### ZrGeO4 (I4_1/a): finding the biaxial strain in the (100) plane that gives a wanted strain normal to the plane

The aim here is to find the biaxial strain in the (100) plane at which ZrGeO4 (I4_1/a) has a strain normal to the plane of 0.68 %, to within 0.10 %. The runs were done with PBEsol in the unnamed plane-wave code. Calculations are available only at the following settings: -1.6, -0.8, +0.8 and +1.6 %.

At +0.8 %, the starting point, the result is −0.63 %. The value so far is too low. Since a crystal that is stretched in a plane usually gets thinner across it, the next setting to try is −1.6 %, which gives 1.30 %. From the last two runs, a linear estimate places the target at about −0.83 %. At −0.8 %, the closest available setting, the result is 0.64 %. This is within the tolerance of the target, so the search stops here after three runs.